This search goes through 9 crystals that contain molybdenum, calculating one transverse speed of sound at a time with PET-OMat-S in UPET 0.3.1, until one comes within 0.080 km/s of 2.595 km/s. The following table shows the known mean atomic mass of each candidate.

| candidate | structure | mean atomic mass (u) |
|---|---|---|
| WMoO6 | Fm-3m | 47.0 |
| AlNi2Cu2IrMo2 | Pmmm | 81.9 |
| FeNi2Mo2 | C2/m | 73.0 |
| ZrCrMo4N6 | P3m1 | 50.9 |
| HfMoN | P3m1 | 96.1 |
| NbMo2 | cubic Laves | 94.9 |
| WMo2Si6 | C222 | 60.5 |
| Ga2MoB2 | Imm2 | 51.4 |
| MoP | NiAs type | 63.5 |

The choice of candidate is guided by earlier results for crystals that contain molybdenum, in which a higher mean atomic mass mostly came with a lower transverse speed of sound.

We begin with WMo2Si6. Its transverse speed of sound comes out as 4.219 km/s. Since the result is above the target, we look for a higher mean atomic mass. NbMo2, at 94.9 u, gives 1.943 km/s. From a linear estimate, a mean atomic mass of about 85.0 u should hit the target. Of the remaining crystals, AlNi2Cu2IrMo2 is closest at 81.9 u, and its result is 2.564 km/s. This crystal is the one we were looking for, so the search ends after three runs.